### Finding the biaxial strain in the (0001) plane at which GaBSbP (P3m1) reaches a target mean nearest-neighbour distance

The aim of this numerical experiment is to find the biaxial strain in the (0001) plane at which the mean nearest-neighbour distance of GaBSbP (P3m1) reaches 2.172 Å, within 0.002 Å, using MACE-MPA-0+D3(BJ) calculations in MACE. Runs are available at 0, +1.5, +3 and +4.5 % and at no other setting.

A first calculation at 0 % gives a value of 2.156 Å.

As the current result is too low and stretching a crystal usually moves its atoms apart, the search continues on the side this indicates, with +1.5 %. That run gives 2.173 Å. That is close enough to the target, so the search stops at this point, having taken two runs.